The formation energy of crystals that contain aluminium: a search for a target value

We have 11 crystals that contain aluminium. We want one with a formation energy of −3.180 eV/atom, give or take 0.100 eV/atom. Each candidate is calculated in turn, using MACE-MPA-0+D3(BJ) in MACE. Before we start, here is the mean nearest-neighbour distance of each candidate, taken from earlier calculations.

| candidate | mean nearest-neighbour distance (Å) |
|---|---|
| LaY3Al4O12 (Im-3m) | 2.0078 |
| AlGaInSb3 (Imm2) | 2.6854 |
| Al3InSb3As (R3m) | 2.5749 |
| Al5GaN6 (R32) | 1.8947 |
| Al5InP6 (Cm) | 2.3704 |
| Al2SiGeO7 (Cm) | 1.7095 |
| Al6GaAs7 (R3m) | 2.4538 |
| CaZrAl2O6 (P4/mmm) | 1.9688 |
| ScAlB2N4 (P-42m) | 1.7281 |
| Al2O3 (R-3) | 1.8511 |
| Ti2AlCuO6 (R3) | 1.9059 |

Among crystals that contain aluminium, a larger mean nearest-neighbour distance mostly goes with a higher formation energy. This guides our choice.

1. Our first calculation is for Al3InSb3As. It gives −0.121 eV/atom.
2. Since the value exceeds the target, the next candidate should have a smaller mean nearest-neighbour distance. This is Al2O3, at 1.8511 Å, which yields −3.186 eV/atom.

This crystal is the one we were looking for.